Using PBEsol in VASP 6.6.1, we look for a crystal with a substitution energy of 0.68 eV, within 0.10 eV, among 11 indium-doped crystals. The candidates are calculated one by one.

For each candidate, the change in volume per atom is known from earlier calculations, as shown in the table.

```
candidate   crystal structure                      defect  change in volume (%)
Cs2PdCl4               P4/mmm  In-doped, cell of 28 atoms                   2.1
CuSbS2                   Pnma  In-doped, cell of 32 atoms                   1.9
Si3Sn2C                  P3m1  In-doped, cell of 24 atoms                   1.3
Cd4TeSe2S                P3m1  In-doped, cell of 32 atoms                   1.2
HfSi2SnO8               I-4m2  In-doped, cell of 36 atoms                   4.0
CsCdBr3              P6_3/mmc  In-doped, cell of 30 atoms                   1.1
NaLiGeTeO6                 R3  In-doped, cell of 40 atoms                   3.0
CdPt3              Cu3Au type  In-doped, cell of 32 atoms                   0.1
WMoSi3Ge                 P4mm  In-doped, cell of 24 atoms                   2.0
Si5SnC6                    Cm  In-doped, cell of 36 atoms                   2.4
Nb2SnC               P6_3/mmc  In-doped, cell of 32 atoms                  -0.1
```

Earlier results for indium-doped crystals show that those with a larger change in volume per atom mostly have a higher substitution energy. We use this to guide the choice. Starting with In-doped CuSbS2, we get a substitution energy of 0.97 eV. The value is too high, so we choose In-doped Si3Sn2C, which has a smaller change in volume per atom of 1.3 %. The calculation gives 0.59 eV. The result is within the tolerance, and this crystal is the one the search was after.